What biaxial strain in the (001) plane puts the volume per atom of PbTiO3 (P4mm) at 11.955 Å³? Within 0.010 Å³ is good enough. We try settings one by one with LDA in SIESTA. We can't pick any setting we like. We can run at 0, +0.8, +1.6 and +2.4 %, and only there.

Let's begin at +2.4 %. We get 12.201 Å³. Our value is too high. Because stretching a crystal usually gives it more volume, the next step is +1.6 %. It gives 12.104 Å³. A linear estimate from the last two runs says about +0.37 %. Closest available is 0 %. It gives 11.961 Å³. This one is within the tolerance. So we are finished. It took three runs.